Finding the strain along [11-20] under uniaxial stress that gives LuAl7Au3 (R-3c) its target volume per atom

At which strain along [11-20] under uniaxial stress does the volume per atom of LuAl7Au3 (R-3c) come to 17.576 Å³, within 0.008 Å³? We answer this with r2SCAN runs in the unnamed code. We can run the calculations only at -1, -0.5, 0, +0.5 and +1 %.

Starting point +1 %. Result: 17.689 Å³. We know that stretching a crystal usually gives it more volume. With the value too high, the next setting is 0 %, and it returns 17.610 Å³. The linear estimate from the last two runs points to -0.43 %. We run at -0.5 %, the closest setting we have, and get 17.571 Å³. That lies close enough to 17.576 Å³, and the search ends after three runs.